Setting the shortest interatomic distance of Ta (bcc) through the biaxial strain in the plane normal to [001]

I looked for the biaxial strain in the plane normal to [001] at which the shortest interatomic distance of Ta (bcc) reaches 2.832 Å, within 0.001 Å, by calculating it with PBEsol in the unnamed plane-wave code. Only -3, -2.5, -2, -1.5, -1, -0.5, 0, +1, +1.5, +2, +2.5 and +3 % can be used as settings.

I started at 0 %, which gives 2.843 Å. At this point the result was too high. It is known that stretching a crystal usually moves its atoms apart, so the next run used −3 % and gave 2.823 Å. A straight line through the last two runs reaches the target at about −1.65 %. The nearest available setting is −1.5 %, which gives 2.832 Å. This falls within the tolerance, which ends the search after three runs.